# Using biaxial strain in the (001) plane to adjust the volume per atom of TiO2 (P4_2/mnm)

For TiO2 (P4_2/mnm), the volume per atom depends on the biaxial strain in the (001) plane. We look for the setting that gives 10.700 Å³, within 0.030 Å³, using PBEsol in Quantum ESPRESSO. The choice is restricted. Runs are possible at -1.2, 0, +1.2 and +2.4 %, and not at values in between.

Our first run is at 0 %. It yields 10.343 Å³. Here the result is too low. Since stretching a crystal usually gives it more volume, we can tell where to look rather than guess. The next run uses +2.4 %, and it yields 10.695 Å³. The result lies within the tolerance, so no further runs are needed.